Dependence of the volume per atom of BaSrTi2O6 (P4mm) on the biaxial strain in the (001) plane

I looked for the biaxial strain in the (001) plane at which the volume per atom of BaSrTi2O6 (P4mm) reaches 12.57 Å³, within 0.03 Å³, by calculating it with rSCAN in VASP. Only -1.5, 0, +1.5 and +3 % can be used as settings.

I started at +3 %, which gives 12.82 Å³. At this point the result was too high. It is known that stretching a crystal usually gives it more volume, so the next run used +1.5 % and gave 12.57 Å³. This is within the tolerance of the target, so I stopped the search here.